The biaxial strain in the (0001) plane is sought at which Ti3NbN4 (R-3m) has a volume per atom of 10.433 Å³ (tolerance 0.020 Å³). Runs are done with PET-OMat-S in UPET 0.3.1. Runs can only be made at the following settings: 0, +1.5, +3 and +4.5 %.

The first run, at +1.5 %, gives 10.108 Å³.

The result so far is too low, and stretching a crystal usually gives it more volume. On that basis the search continues with +4.5 %, which returns 10.432 Å³.

This agrees with the target within tolerance, which ends the search.